A target minimum direct gap sought within crystals that contain phosphorus

The question addressed here is which of 12 crystals that contain phosphorus reaches a minimum direct gap of 1.47 eV, with a tolerance of 0.04 eV. It is answered by calculating the minimum direct gap with LDA in FLEUR MaX-R8.1, candidate by candidate. The calculations start from structures that had already been relaxed at the PBEsol level.

The mean atomic mass of each candidate is already known and is listed below.

| candidate | structure | mean atomic mass (u) |
|---|---|---|
| AlInP2 | P3m1 | 50.94 |
| Al2GaSb2P | Imm2 | 66.36 |
| AlInAsP | R3m | 61.92 |
| GaIn3P4 | P-4m2 | 67.26 |
| FeP2 | Pnnm | 39.26 |
| BPO4 | I-4 | 17.63 |
| CsNa2P | Heusler | 52.47 |
| SrCaPI | Pmm2 | 71.39 |
| AlGaBP3 | P3m1 | 33.41 |
| GaAlP2 | P3m1 | 39.66 |
| Ca3PCl3 | Pm-3m | 36.79 |
| AlGa2As2P | I-4m2 | 57.87 |

Previous results for crystals that contain phosphorus suggest that the minimum direct gap is mostly smaller when the mean atomic mass is higher, and the candidates are chosen accordingly. The initial calculation, for BPO4, returns 7.39 eV. Too high, so GaIn3P4 is tried next, with a higher mean atomic mass of 67.26 u. Its result is 0.57 eV. Linear estimation from the two latest results points to a mean atomic mass near 60.71 u. The remaining candidate closest to this is AlInAsP (61.92 u), for which the result is 0.63 eV. With the value too low, CsNa2P is chosen next for its lower mean atomic mass of 52.47 u. The calculation returns 0.83 eV. This lies below the target. With its lower mean atomic mass of 50.94 u, AlInP2 is calculated next and gives 1.26 eV. Too low. The search turns to GaAlP2, whose mean atomic mass of 39.66 u is lower, and finds 1.47 eV. After six runs, GaAlP2 is found to meet the 1.47 eV target, with a calculated value of 1.47 eV.